Comparing crystals that contain silicon against a target maximum zone-centre phonon frequency without LO shift

Which of 9 crystals that contain silicon has a maximum zone-centre phonon frequency without LO shift of 389 cm⁻¹, within 7 cm⁻¹? The maximum zone-centre phonon frequency without LO shift is calculated for one candidate at a time, with PBEsol in VASP.

For each candidate, the mean nearest-neighbour distance is already available from earlier calculations.

| candidate | mean nearest-neighbour distance (Å) |
|---|---|
| RuSi (P2_13) | 2.3794 |
| Si2GeC3 (P6_3mc) | 1.8977 |
| NbSi2 (I4/mmm) | 2.6690 |
| Si9Ge (Imm2) | 2.3556 |
| Si3Ge5Sn2 (C2) | 2.4458 |
| HfNiSi (half-Heusler) | 2.4770 |
| TcSi (P2_13) | 2.3801 |
| TiCo2MoSi2 (Pmc2_1) | 2.3454 |
| Pt2Si (P-62m) | 2.4198 |

Earlier results for crystals that contain silicon show that those with a larger mean nearest-neighbour distance mostly have a lower maximum zone-centre phonon frequency without LO shift. This guides the choice of candidates.

Calculating NbSi2 first gives a maximum zone-centre phonon frequency without LO shift of 331 cm⁻¹. The result lies below the target. The next candidate therefore has a smaller mean nearest-neighbour distance: HfNiSi, at 2.4770 Å, which gives 311 cm⁻¹. Contrary to the rule of thumb, HfNiSi took the value further from the target. The mean nearest-neighbour distance is clearly not all that counts, and the search continues. Since the value is too low, we turn to TcSi, with a smaller mean nearest-neighbour distance of 2.3801 Å. The result is 439 cm⁻¹. A linear estimate from the last two results places the target near a mean nearest-neighbour distance of 2.4180 Å. The closest remaining candidate is Pt2Si (2.4198 Å), which yields 389 cm⁻¹. This crystal meets the target within the tolerance, which ends the search after four runs.